Maximum atomic spin moment among crystals of space group R-3m that contain oxygen

Here the target is a maximum atomic spin moment of 2.049 μB, within 0.070 μB. There are 11 crystals of space group R-3m that contain oxygen to choose from. We work through them one at a time with LDA in SIESTA 5.4.2.

From earlier calculations we have the mean nearest-neighbour distance of all candidates. The table lists them.

```
candidate,mean nearest-neighbour distance (Å)
MgMnO2,2.1216
ZnCoO2,2.0792
MgNiO2,2.0639
NiO,2.0339
Li4Cr3NiO8,1.9808
VPbO2,2.1245
Li4Co3NiO8,1.9356
Fe2SeO,2.1984
Li4Fe3NiO8,1.9391
Li4Mn3NiO8,1.9587
VSnO2,2.0866
```

In crystals of space group R-3m that contain oxygen, mean nearest-neighbour distance and maximum atomic spin moment mostly move together. Those with a larger mean nearest-neighbour distance tend to have a larger maximum atomic spin moment. We choose with this in mind.

MgNiO2 comes first. Its maximum atomic spin moment is 1.510 μB.

Too low. The next candidate should have a larger mean nearest-neighbour distance. We take MgMnO2 (2.1216 Å), which gives 4.461 μB.

Drawing a straight line through the last two results suggests a mean nearest-neighbour distance of about 2.0744 Å. Next is ZnCoO2, which comes nearest with 2.0792 Å. It returns 2.526 μB.

No match, then. The mean nearest-neighbour distance of the wanted crystal ought to lie between 2.0639 Å and 2.0792 Å. That follows from the results and from the rule that guided the search. Yet none of the remaining candidates has a mean nearest-neighbour distance in that range. The best result was for ZnCoO2: 2.526 μB.